The aim was to find which of 12 crystals of three elements had a minimum optical phonon frequency of 49 cm⁻¹, within 3 cm⁻¹. The minimum optical phonon frequency was calculated with PBEsol in the unnamed plane-wave code, one candidate at a time.

Values of the volume per atom, taken from earlier calculations, were available for all candidates and are listed below.

| candidate | structure | volume per atom (Å³) |
|---|---|---|
| ZrHf3O8 | P2/m | 12.538 |
| Ti2CrN3 | C2/m | 8.946 |
| HfVN2 | R3m | 12.511 |
| InCu3O2 | R-3m | 15.387 |
| Ag4TeSe5 | I4/m | 20.873 |
| GaCo3Ge2 | P6/mmm | 13.427 |
| Ga2PN | Pmn2_1 | 15.281 |
| Li4AsH | I4_1/a | 14.803 |
| Ni2SbBr | P-4m2 | 19.822 |
| ZnGeSb2 | I-42d | 28.078 |
| VAlFe2 | Heusler | 11.210 |
| Al3CuRu2 | Cmmm | 13.041 |

The choice of candidates followed earlier results for crystals of three elements, in which a larger volume per atom mostly came with a lower minimum optical phonon frequency.

The search started with InCu3O2, for which the result was 74 cm⁻¹.

The result exceeded the target, and Ni2SbBr, whose volume per atom was 19.822 Å³, was chosen for its larger volume per atom. It gave 77 cm⁻¹.

Against the rule of thumb, the result for Ni2SbBr lay further from the target than before. The volume per atom thus did not account for everything, and the search proceeded. Since the value was above the target, the search moved to a larger volume per atom with Ag4TeSe5, at 20.873 Å³, which gave 54 cm⁻¹.

A result that high called for a larger volume per atom. The next candidate, ZnGeSb2, with a volume per atom of 28.078 Å³, gave 48 cm⁻¹.

This crystal was the one sought, and no further candidates were examined.